Our goal is an elastic constant C44 of 76 GPa, within 6 GPa, among 13 crystals that contain scandium. We run vdW-DF-cx in SIESTA on one candidate at a time. Earlier calculations give the volume per atom for each of the candidates, as listed below.

| candidate | structure | volume per atom (Å³) |
|---|---|---|
| LaSc3 | Fm-3m | 26.33 |
| ScGa3 | Cu3Au type | 17.05 |
| Sc2AlN3 | I-4m2 | 13.06 |
| Sc2AlGaN4 | P4/mmm | 10.36 |
| Sc3CdC | Pm-3m | 18.44 |
| ScN | rock salt | 11.26 |
| CuScO2 | R-3m | 12.71 |
| ScPdAs | half-Heusler | 18.86 |
| Sc2GaInSe6 | R3 | 24.09 |
| Sc2AlInN4 | P4/mmm | 11.15 |
| ScAl3 | Cu3Au type | 17.23 |
| Sc2GaInS6 | R3 | 20.74 |
| ScInN2 | R-3m | 12.10 |

Earlier results for crystals that contain scandium show that those with a larger volume per atom mostly have a lower elastic constant C44. We use this to guide the choice. The search begins with ScGa3. Its elastic constant C44 is 41 GPa. We are below the target. The next crystal, Sc2AlN3, has a smaller volume per atom (13.06 Å³) and gives 71 GPa. This is the crystal we were looking for, so the search stops here.